For 10 point defects in crystals that contain nitrogen, the change in volume per atom is computed candidate by candidate with PBE in CP2K 2026.2 until one reaches 0.705 % within 0.100 %. Previously calculated distances to the site's neighbours for all candidates are as follows.

```
candidate  crystal structure                                             defect  mean distance to neighbours (Å)
TiN                NiAs type                          O-doped, cell of 36 atoms                           2.1735
Li4IN                   R-3m                                             25% Ni                           1.7998
Ta2NbN3                P-6m2                          S-doped, cell of 24 atoms                           2.3501
RbWN2F                P4/mmm                                              25% C                           2.0914
Ti4CN3                  Pmmm                                           8.33% Cl                           2.3803
Sn3N4                   P31c                          O-doped, cell of 28 atoms                           2.1226
TiTaNb2N4               P3m1  6.25% C, +1.5% biaxial strain in the (0001) plane                           2.1607
Al2PN                   P3m1                         Ge-doped, cell of 36 atoms                           2.4552
Zr2HfN3                P-3m1                                            8.33% C                           2.2798
TaNb5N6                  R32                                              5% Bi                           2.4628
```

Candidates are ordered using a trend found earlier for point defects in crystals that contain nitrogen, in which a larger distance to the site's neighbours mostly goes with a larger change in volume per atom.

For TiTaNb2N4 with 6.25% C, the first candidate, the calculated change in volume per atom is -0.090 %. The result is too low. Next is a crystal with a larger distance to the site's neighbours: Zr2HfN3 with 8.33% C, with 2.2798 Å. It gives 0.717 %. The crystal therefore matches the target of 0.705 % within tolerance, after two runs.